Adjusting the pressure to reach a set elastic constant C11 in InN (wurtzite)

The pressure at which the elastic constant C11 of InN (wurtzite) attains 217.2 GPa, within 2.0 GPa, was located by means of PET-OMAD-S calculations in UPET. Runs are available at 0, 1.5, 3 and 6 GPa and at no other settings.

An initial calculation at 0 GPa returned 198.3 GPa. An extreme setting was used for the first run, and its value fell short of the target. The remaining candidates therefore all lay to one side of it. Moving to 3 GPa gave 216.1 GPa. The result is within the tolerance, and no further runs were needed. In total the search took two runs.